# Finding the strain along [001] under uniaxial stress at which BN (zinc blende) reaches a given band gap

In this exercise we look for the strain along [001] under uniaxial stress at which BN (zinc blende) has a band gap of 4.22 eV, within 0.02 eV. The calculations are done with PBE in FLEUR. The crystal structures used here had been relaxed beforehand with another method, PBEsol. Only the settings 0, +1.2, +2.4 and +3.6 % are open to calculation, so the search proceeds over this list alone.

At 0 %, the starting point, the result is 4.47 eV. The first run sat at the very edge of the available settings, and its value came out too high. That leaves only one direction in which to move, so the next run uses +1.2 %. The result is 4.34 eV. A straight line through the last two runs reaches the target at about +2.3 %. The nearest available setting is +2.4 %, and it gives 4.21 eV. That is close enough to 4.22 eV to meet the tolerance, and the search is therefore finished.

All of the runs described above appear in the following table, kept in their original order.

| strain (%) | band gap (eV) |
|---|---|
| 0 | 4.47 |
| 1.2 | 4.34 |
| 2.4 | 4.21 |